**Finding the pressure that gives ZrGeO4 (I4_1/a) a target mean nearest-neighbour distance**

For ZrGeO4 (I4_1/a), the mean nearest-neighbour distance should come to 1.814 Å, within 0.001 Å. Calculations with PET-OMAD-S in UPET determine the pressure needed. Calculations are available only at the following settings: 0, 5, 10 and 15 GPa.

At 0 GPa, the result is 1.839 Å. The value so far is too high. Since pressure usually brings the atoms closer together, the next run moves to 10 GPa, which gives 1.822 Å.

The last two runs, joined by a straight line, point to about 14.7 GPa. The run at 15 GPa, the nearest setting, gives 1.814 Å. The result is close enough to the target of 1.814 Å, and the search stops here.